The aim was to find which of 12 crystals that contain germanium had a Debye temperature of 380.9 K, within 10.0 K. The Debye temperature was calculated for one candidate at a time with GFN1-xTB in tblite 0.8.0.

Known values of the mean atomic mass for the candidates were as follows.

| candidate | mean atomic mass (u) |
|---|---|
| Si3Ge2Sn (Cm) | 58 |
| Si4GePbN8 (I-4) | 36 |
| Ge3C (P3m1) | 57 |
| Si5Ge3Sn2 (R3m) | 60 |
| SiGe (Pm) | 50 |
| SiGe7Sn2C10 (C2) | 45 |
| Si8Ge3Sn (Cm) | 47 |
| Si5Ge4SnC2 (Cm) | 48 |
| Ge4Sn (I-4m2) | 82 |
| GeC3 (P-4m2) | 27 |
| GeSn (zinc blende) | 96 |
| Ge3C (Cm) | 57 |

Among crystals that contain germanium, a higher mean atomic mass had mostly gone with a lower Debye temperature in earlier results. The search used this as a guide, within crystals that contain germanium only.

For Ge4Sn, the first candidate, the result was 261.0 K.

Too low. A lower mean atomic mass was sought, and Si5Ge3Sn2, at 60 u, gave 317.6 K.

A straight line through the last two results put the target at a mean atomic mass of about 35 u. Of the remaining candidates, Si4GePbN8 came nearest (36 u) and gave 570.9 K.

The result lay above the target. The next candidate, SiGe, had a higher mean atomic mass (50 u) and gave 378.3 K.

The match was found here, after four runs.